# Setting the volume per atom of CsHgSbSe3 (Cmc2_1) by variation of share of Se replaced by S

The aim was to find the share of Se replaced by S at which the volume per atom of CsHgSbSe3 (Cmc2_1) reached 29.1 Å³, within 0.1 Å³. This was determined by calculations with LDA in VASP 6.6.1. No settings other than 0, 33.3, 50, 83.3 and 100 % could be used for the runs.

The first run, at 0 %, gave 29.7 Å³.

Because the opening run sat at an extreme of the range and its result exceeded the target, the search continued from the one side left open. Setting 33.3 % was tried next and yielded 29.1 Å³.

This met the target of 29.1 Å³ within the tolerance, and no further runs were made.